Out of 11 crystals of three elements, I wanted one whose formation energy came to -0.6820 eV/atom within 0.0500 eV/atom. I ran LDA calculations in GPAW 26.7.0, one candidate after another.

The table below lists the volume per atom of each candidate, taken from earlier calculations.

```
candidate         structure  volume per atom (Å³)
Ge2N2O               Cmc2_1                  13.6
ZnHg3Te4              P-4m2                  31.5
In2SbAs                 R3m                  30.1
TiWSi4                 C2/m                  13.4
GaB2P3                I-4m2                  13.9
NiCuSn               I4/mmm                  13.9
ZnBeO2               Pmn2_1                   8.7
InBN2                  P3m1                  10.0
LiMg2Ag3              P-3m1                  16.2
Ta2MoN3               P-6m2                  10.2
CaNiH3     cubic perovskite                   8.2
```

I relied on a trend seen in earlier results for crystals of three elements: a larger volume per atom mostly came with a higher formation energy.

The search began with TiWSi4, for which I got -0.4759 eV/atom.

That was too high, so I took a crystal with a smaller volume per atom next: InBN2, with a volume per atom of 10.0 Å³. It gave -0.1350 eV/atom.

The step to InBN2 led away from the target, against expectation, so the volume per atom did not tell the whole story. The search continued. Since the value was too high, I went for CaNiH3, with a smaller volume per atom of 8.2 Å³. It came out at -0.6665 eV/atom.

Since that was close enough to -0.6820 eV/atom, this crystal was the one sought.